Goal: a Fermi velocity of 3.420 ×10⁵ m/s (tolerance 0.008 ×10⁵ m/s) for CuRh (Cmmm), by adjusting the pressure. Method: PBE in VASP 6.6.1. The available settings are limited to 0, 3, 6 and 12 GPa, and I have no runs at any other value.

Starting point: 0 GPa, result 3.395 ×10⁵ m/s. I started at the end of the available range and got a value that was too low. That leaves only the settings on one side, and I continued with 3 GPa, which gave 3.437 ×10⁵ m/s. I found no setting that gives 3.420 ×10⁵ m/s within the tolerance. The settings 0 GPa and 3 GPa are adjacent, and their results lie on either side of the target without reaching it. Of the two, 3 GPa comes closest with 3.437 ×10⁵ m/s. Interpolating linearly, the target would be reached at about 1.8 GPa.